**Finding the strain along [1-100] under uniaxial stress at which Ti (P6/mmm) reaches a target density**

At which strain along [1-100] under uniaxial stress the density of Ti (P6/mmm) comes to 4.780 g/cm³, within 0.006 g/cm³, is settled here by calculations with SG4 in VASP. Only the settings -2.4, -1.2, 0, +1.2 and +2.4 % were available for the runs.

Starting at 0 %, the calculation gives 4.809 g/cm³. It is known that stretching a crystal usually lowers its density. With the present value too high, the next run therefore uses +1.2 %, which yields 4.782 g/cm³. Since this result is close enough to the target of 4.780 g/cm³, the search ends.